The aim is to find the thickness of a film with (11-20) faces at which the ionisation energy of Ga2AsP (R3m) reaches 5.189 eV, within 0.010 eV. This is determined by calculations with PBEsol in GPAW. All calculations were performed on structures that had been relaxed beforehand with LDA. Calculations are available only at the following settings: 3.9, 5.8, 7.8 and 9.7 Å.

The first run, at 9.7 Å, gives 5.112 eV. At the extreme setting used first, the computed value is too low. The remaining settings lie on a single side, and 5.8 Å is taken next. It gives 5.194 eV. As this lies within the tolerance, the search terminates here.